**Searching crystals that contain bromine for a target volume per atom**

This part records a search among 13 crystals that contain bromine for a volume per atom of 17.949 Å³, within 0.400 Å³. Each candidate was calculated on its own with PBE+D3(BJ) in GPAW 26.7.0. The mean atomic mass of each candidate was already known. I list it below.

```
candidate   structure  mean atomic mass (u)
YTaBr8             P2                 90.91
AlCuAsBr          R3m                 61.34
CdHgBr2Cl2     P2_1/m                 90.62
Zn4P2IBr         P3m1                 66.28
Cu2PBr          P-6m2                 59.49
ZrHfBr3Cl5         P1                 68.67
AgAsBr4          C2/m                 83.73
In2PBr         Pmn2_1                 85.13
SbSBr            Pnma                 77.91
Li2CuBr2Cl       P3m1                 45.45
ReMoP2Br2       P-6m2                 83.99
In2BrClO2        Pmm2                 62.83
GaAuBr4          C2/m                 97.72
```

Among crystals that contain bromine, the earlier calculations mostly pair a higher mean atomic mass with a larger volume per atom. I applied this rule only to crystals that contain bromine when choosing the next candidate. I started with In2PBr, whose volume per atom came out as 29.160 Å³. The value lies above the target, so I went on to Li2CuBr2Cl, whose mean atomic mass is lower (45.45 u). It gave 18.301 Å³. This crystal is the one I was looking for, so the search ends here.